## Selection of a crystal from crystals of space group P-6m2 by its effective electron mass

The aim is to find which of 11 crystals of space group P-6m2 has an effective electron mass of 0.298 mₑ within 0.020 mₑ. Calculations with rev-vdW-DF2 in CP2K treat the candidates one after the other. For each candidate, the band gap is known from earlier calculations, as the following table shows.

| candidate | band gap (eV) |
|---|---|
| BaLiSb | 0.608 |
| BN | 4.314 |
| Ba3Te2Se | 1.734 |
| Ca3Te2Se | 1.562 |
| Ga2SeS | 0.815 |
| BaLiBi | 0.348 |
| Ga2PCl | 0.652 |
| Al2SeS | 1.249 |
| WMoSe4 | 0.892 |
| AlInTe2 | 0.589 |
| SiSnC2 | 0.478 |

Among crystals of space group P-6m2, earlier results indicate that the band gap and the effective electron mass mostly rise together, with a larger band gap pointing to a larger effective electron mass. This guides the search. The first candidate is BaLiBi, whose effective electron mass comes out at 0.067 mₑ. A larger band gap should raise the result, so we calculate Al2SeS, with 1.249 eV, and find 0.736 mₑ. A straight line through the last two results puts the target at a band gap of about 0.659 eV. Of the remaining candidates, Ga2PCl comes closest (0.652 eV) and gives 0.640 mₑ. The result lies above the target, which points to SiSnC2 with its smaller band gap of 0.478 eV. It yields 0.311 mₑ. The search ends with SiSnC2, whose value of 0.311 mₑ matches 0.298 mₑ within the tolerance.